**Crystals of three elements screened by formation energy**

Goal: a formation energy of −1.759 eV/atom, with a tolerance of 0.080 eV/atom. Candidates: 12 crystals of three elements. Method: PBEsol in VASP 6.6.1, one crystal per run.

Candidates with their known mean atomic mass:

| candidate | structure | mean atomic mass (u) |
|---|---|---|
| Na5Br4F | I4/mmm | 45.4 |
| WSe3O12 | R-3 | 38.3 |
| Cd3BiAs | Cmme | 124.2 |
| MgAgBi | half-Heusler | 113.7 |
| CoCuPt2 | P2/m | 128.2 |
| Mg14CdSb | P-6m2 | 35.9 |
| GeSnPb3 | R3m | 162.6 |
| MnZnTe2 | P-3m1 | 93.9 |
| TaNbW2 | P4/mmm | 160.4 |
| LuMg6Hf | P-6m2 | 62.4 |
| Ti2S2O | P-6m2 | 35.2 |
| Al2CuIr | P4/mmm | 77.4 |

In earlier results on crystals of three elements, mean atomic masses and formation energies mostly rise together: a higher mean atomic mass, a higher formation energy. That guides the choice. Cd3BiAs comes first, with a formation energy of 0.140 eV/atom. Too high. A crystal with a lower mean atomic mass comes next: Ti2S2O, at 35.2 u. It gives −1.923 eV/atom. Joining the last two results by a straight line points to a mean atomic mass of roughly 42.3 u. Na5Br4F lies nearest with 45.4 u and yields −1.755 eV/atom. With this result, the crystal sought is identified.